## Crystals that contain gallium: identification of a crystal with a specified formation energy

Target: a formation energy of -0.232 eV/atom within 0.050 eV/atom, among 12 crystals that contain gallium. Each candidate was calculated individually with SevenNet-l3i5 using SevenNet 0.13.0. Earlier calculations give the following values of the volume per atom for the candidates.

```
candidate,structure,volume per atom (Å³)
Al3Ga3Ni2Pt2,Pm,15.28
GaCuSO,P3m1,15.25
GaBiTeO6,P312,13.27
AlGa2Sb2As,P3m1,27.84
Al2GaInSb2As2,Cc,28.23
GaIn3N4,P3m1,15.01
Al2GaInO6,Cm,11.18
AlGa2SbAs2,I-4m2,25.60
Al10GaInAs12,Amm2,24.12
Al3Ga2Sb2P3,R3m,24.08
GaAlN2,Pmn2_1,11.17
AlGa4SbP4,Cm,22.40
```

Earlier results for crystals that contain gallium show that those with a larger volume per atom mostly have a higher formation energy. This trend guided the choice of candidates. The calculation for Al3Ga3Ni2Pt2, taken first, yields -0.675 eV/atom. This is below the target, so a crystal with a larger volume per atom was chosen next: AlGa4SbP4, whose volume per atom is 22.40 Å³. It gives -0.372 eV/atom. The linear estimate from the last two results is a volume per atom of about 25.69 Å³. The closest remaining candidate is AlGa2SbAs2, with 25.60 Å³, and it yields -0.310 eV/atom. To raise the result, a candidate with a larger volume per atom was selected: AlGa2Sb2As, with 27.84 Å³. It gives -0.203 eV/atom. With -0.203 eV/atom, AlGa2Sb2As satisfies the target of -0.232 eV/atom. In total, four runs were made.